Screening crystals of space group P4/mmm for a target volume per atom

Goal: among 13 crystals of space group P4/mmm, find one with a volume per atom of 14.0 Å³ within 0.1 Å³. Each candidate is calculated in turn with PBE+U using the unnamed plane-wave code.

Listed below: the known mean atomic mass of all candidates.

```
candidate   mean atomic mass (u)
Sr2ZrHfO6                  54.09
Sr2ZrSnO6                  48.12
Ti2SnPb3O9                 65.34
Sr2TiMoO6                  41.51
Si3GeO8                    23.74
Ba2TiPbO6                  62.57
Sr2TiSnO6                  43.78
Ba2HfNbO6                  64.21
Ba2HfTiO6                  59.70
Sr2ZrTiO6                  41.03
Sr2TiCrO6                  37.11
Ba2TiSnO6                  53.72
Ce3ZrO8                    53.30
```

Earlier results for crystals of space group P4/mmm show that those with a higher mean atomic mass mostly have a larger volume per atom. This guides the choice.

The first candidate is Ba2HfNbO6, and its volume per atom comes out as 14.4 Å³.

Above target, so the search moves to a lower mean atomic mass: Ba2TiPbO6 at 62.57 u gives 14.6 Å³.

The result for Ba2TiPbO6 moved away from the target, against the rule of thumb, so mean atomic mass is not all that counts. The search goes on. Since the result exceeds the target, Ba2HfTiO6 follows, with a lower mean atomic mass of 59.70 u, and yields 14.0 Å³.

The search ends here, after three runs: this crystal meets the target, 14.0 Å³.